To find the strain along [110] under uniaxial stress at which the mean nearest-neighbour distance of CsAgF3 (I4/mcm) comes to 2.323 Å, give or take 0.001 Å, I did a series of PBE runs in GPAW 26.7.0. The only settings available for runs are 0, +0.75, +1.5 and +2.25 %.

At 0 % the result is 2.331 Å. Since the starting setting was already an extreme one and the result was too high, I could only move in one direction. The next run, with +0.75 %, gives 2.323 Å. The target of 2.323 Å is met within the tolerance, and the search stops.